Among 9 crystals that contain titanium, I searched for a bulk modulus of 149.06 GPa within 8.00 GPa, running PET-OMat-S in UPET for one candidate at a time.

Each candidate already has a calculated formation energy from earlier work. These are the values:

| candidate | formation energy (eV/atom) |
|---|---|
| ZrTiSi2Ge2 (F222) | -0.47 |
| TiMn5Sn2 (Amm2) | -0.02 |
| Ti2SnBrN3 (P4/mmm) | -0.65 |
| TiVCrN3 (P3m1) | -1.08 |
| SrLiTiH6 (F-43m) | -0.22 |
| TiPdTe2S2 (P2/m) | -0.54 |
| Ti2CoNiSi2 (P2_1/m) | -0.82 |
| TiCuAg2 (P3m1) | 0.07 |
| ZrTi2CrC4 (C2/m) | -0.54 |

The choice is guided by earlier results for crystals that contain titanium, where a higher formation energy mostly came with a lower bulk modulus. TiMn5Sn2 first: 65.24 GPa. That is below target. Next is ZrTiSi2Ge2, with a lower formation energy of -0.47 eV/atom. Result: 116.16 GPa. A linear estimate through the last two runs gives about -0.76 eV/atom in formation energy. The closest candidate not yet run is Ti2CoNiSi2, at -0.82 eV/atom. It gives 168.58 GPa. Linear estimate from the last two points: formation energy about -0.69 eV/atom. Nearest candidate left: Ti2SnBrN3 at -0.65 eV/atom. Result: 146.86 GPa. That is close enough to 149.06 GPa to be within the tolerance, so this crystal is the one sought.